Task: find which of 14 crystals of two elements has a maximum zone-centre phonon frequency without LO shift of 355.2 cm⁻¹, within 10.0 cm⁻¹. The maximum zone-centre phonon frequency without LO shift is calculated for one candidate at a time, with PET-MAD-S 1.6 in UPET. Volume per atom for each candidate, known from earlier calculations:

| candidate | structure | volume per atom (Å³) |
|---|---|---|
| Ge3Sb4 | P31c | 31.401 |
| TaRh3 | Cu3Au type | 14.468 |
| ZrV9 | P-6m2 | 14.639 |
| Hf8C5 | R-3m | 15.158 |
| Al3Cd | P-6m2 | 17.570 |
| HfSi2 | Fddd | 15.991 |
| Al3Ir | Cu3Au type | 14.209 |
| In5Sn | R32 | 26.274 |
| LaAl2 | cubic Laves | 22.614 |
| Ge3P4 | P31c | 21.994 |
| YPt3 | Cu3Au type | 17.314 |
| TiMo3 | P4/mmm | 15.817 |
| La5In3 | P6_3/mcm | 34.147 |
| LiAg | CsCl type | 15.607 |

Earlier results for crystals of two elements show that a larger volume per atom mostly goes with a lower maximum zone-centre phonon frequency without LO shift. This guides the choice.

We start with Al3Cd. Result: 308.6 cm⁻¹.

Too low. Next is a crystal with a smaller volume per atom: Hf8C5, at 15.158 Å³. It gives 639.4 cm⁻¹.

By a straight line through the last two results, the target lies near 17.230 Å³ in volume per atom. YPt3 is closest at 17.314 Å³. It gives 187.8 cm⁻¹.

A straight line through the last two results puts the target at a volume per atom of about 16.515 Å³. Of those left, HfSi2 comes nearest (15.991 Å³). It gives 348.8 cm⁻¹.

This is the crystal that was looked for. The search ends after four runs.